## Strain normal to the plane of CoPd (Pmma) as a function of biaxial strain in the (001) plane

Calculations with MEAM in LAMMPS are used to find the biaxial strain in the (001) plane at which CoPd (Pmma) has a strain normal to the plane of −0.9 %, within 0.2 %. Calculations can be carried out at -3, -1.5, +1.5 and +3 % and at no other settings.

The first run, at +3 %, gives −1.6 %. Because a crystal that is stretched in a plane usually gets thinner across it, and the value so far is too low, the search was moved to −1.5 %. A value of 0.8 % was found. A straight line through the last two runs reaches the target at about +1.7 %. The nearest available setting, +1.5 %, gives −0.8 %. This is within the tolerance, and the search ends after three runs.